Which of 13 crystals that contain lithium has an electronic permittivity of 4.598, within 0.090? The electronic permittivity is calculated for one candidate at a time with PBE in VASP. The table lists the minimum direct gap of each candidate as obtained in earlier calculations.

```
candidate     structure  minimum direct gap (eV)
LiHF2              R-3m                      8.3
LiAg3Cl4          P-43m                      2.0
LiNO3               R3m                      2.6
Li2Te      antifluorite                      3.2
LiAlO2              R3m                      5.4
Li6BrClO2        P4/mmm                      4.6
LiGaO2         P6_3/mmc                      2.8
LiLaSn2O6         Fm-3m                      1.4
LiCl           wurtzite                      5.9
Li6HgO4        P4_2/nmc                      1.9
Li2O       antifluorite                      5.2
LiAuCl2            R-3m                      1.4
LiCuCl2            P3m1                      1.4
```

The choice is guided by earlier results for crystals that contain lithium, in which the electronic permittivity is mostly lower where the minimum direct gap is larger.

1. The first calculation, of LiGaO2, yields 3.572.
2. Too low, so the search turns to a smaller minimum direct gap, choosing LiAuCl2 (1.4 eV), which gives 4.587.

It is thus the crystal sought, found after two runs.